### SiGe3O8 (C2/m): share of Ge replaced by Sn required for a target formation energy

Calculations with PBEsol+D3 in SIESTA serve to find the share of Ge replaced by Sn at which the formation energy of SiGe3O8 (C2/m) equals -1.99 eV/atom within 0.01 eV/atom. No settings other than 0, 33.3, 66.7 and 100 % were accessible to the calculations.

Starting at 66.7 %, the result is -1.93 eV/atom. This is too high, and a single run does not show which way to go, so a second run is made at 100 %. It gives -1.92 eV/atom.

The direction was wrong, so 33.3 %, on the other side, is tried next. It gives -1.94 eV/atom. The direction was right but the step too small, so 0 % is tried next, giving -1.99 eV/atom. The search thus ends after four runs, the target of -1.99 eV/atom being met within the tolerance.